Target: a minimum direct gap of 2.178 eV, within 0.200 eV, among 11 crystals that contain germanium. Each candidate is calculated in turn with HSE03 in the unnamed code. The geometries used here come from an earlier relaxation with PBEsol. Known in advance for all candidates is the mean atomic mass, given in the following table.

| candidate | structure | mean atomic mass (u) |
|---|---|---|
| ZrTiGePbO6 | Pmm2 | 51.49 |
| GeSn3O8 | I-42m | 46.40 |
| Si3Ge3N8 | C2 | 29.59 |
| SiGeO4 | Cmmm | 27.45 |
| Ge3P4 | P31c | 48.83 |
| GeO2 | P6_222 | 34.88 |
| Sc2SiGeO7 | Cm | 27.51 |
| Ge2Bi2Te5 | Cm | 133.47 |
| SiGe2PbO8 | Cmm2 | 42.38 |
| Mg2SiGeO6 | R3 | 24.53 |
| HfGeO4 | Cmmm | 52.52 |

Earlier results for crystals that contain germanium show that those with a higher mean atomic mass mostly have a smaller minimum direct gap. This was used to guide the choice.

1. For Ge3P4, taken first, the minimum direct gap is 0.491 eV.
2. The value lies below the target. A lower mean atomic mass is therefore sought, and Mg2SiGeO6, at 24.53 u, gives 6.446 eV.
3. The last two results, joined by a straight line, point to a mean atomic mass of about 41.95 u. Nearest among those left is SiGe2PbO8 (42.38 u), which gives 2.303 eV.

This crystal matches the target, so the search is stopped. Total: three runs.